This section determines the biaxial strain in the (001) plane at which GaAs (zinc blende) has a minimum direct gap of 1.31 eV, to within 0.02 eV, using HSE03 calculations in VASP 6.6.1. All structures had first been relaxed using PBEsol. I could run the calculations only at the following settings: -1.2, 0, +1.2 and +2.4 %.

The first run, at +2.4 %, gave 0.85 eV. Since the first result, taken at the outermost setting, was too low, only one direction was left to explore. The next run used 0 % and returned 1.24 eV. Since the value moved toward the target but fell short, I went further, to -1.2 %, and obtained 1.30 eV. This falls within the tolerance, and the search was complete.

The table below collects each of these runs in chronological order.

```
strain (%)  minimum direct gap (eV)
2.4                            0.85
0                              1.24
-1.2                           1.30
```